## Exercise: adjusting the biaxial strain in the (001) plane to set the density of W3MoSi7Ge (Imm2)

Using UPET with PET-OMat-S, we search for the biaxial strain in the (001) plane at which the density of W3MoSi7Ge (Imm2) equals 9.01 g/cm³ within 0.03 g/cm³. Calculations are possible at -1.2, 0, +1.2 and +2.4 %, but not at any setting in between.

At −1.2 %, the first calculation gives 9.32 g/cm³. The value so far is too high. Since stretching a crystal usually lowers its density, the next setting should be +1.2 %, which gives 8.99 g/cm³. This result is close enough to the target, so no further runs are needed. By interpolation between the runs, the setting for exactly 9.01 g/cm³ is about +1.05 %.